The goal is an ionisation energy of 5.04 eV for Sn (diamond), within 0.02 eV. We change the thickness of a hydrogen-capped film with (001) faces and calculate the ionisation energy with PBEsol, using Quantum ESPRESSO. Only the settings 4.9, 6.5, 8.2 and 9.8 Å can be used for the runs.

The first run is at 8.2 Å. It gives 4.97 eV.

This falls short of the target. One point is not enough to choose a direction. At 4.9 Å we get 5.41 eV.

The results at 4.9 Å and 8.2 Å bracket the target. Next we run at 6.5 Å, between the two. It gives 5.03 eV.

We are close enough to 5.04 eV now, so we stop. In total we made three runs.

The next table shows every run described above, in order.

```
thickness (Å)  ionisation energy (eV)
8.2                              4.97
4.9                              5.41
6.5                              5.03
```